We wish to determine the strain along [1-100] under uniaxial stress that brings the mean nearest-neighbour distance of NiO (R-3m) to 2.058 Å, to within 0.001 Å. The calculations are made in the unnamed code with r2SCAN. The available settings are limited to -3, -2, -1 and 0 %, and the answer must be sought among these.

A first calculation is made at 0 %. The result is 2.081 Å. The current value is too high. From physics we expect the following: stretching a crystal usually moves its atoms apart. Following this, we continue with -2 % and obtain 2.065 Å. Assuming a straight line through the two most recent points, we expect the target at about -2.9 %. The run at -3 %, the nearest available setting, gives 2.058 Å. With this result the target is met within the tolerance. In total the search required three runs.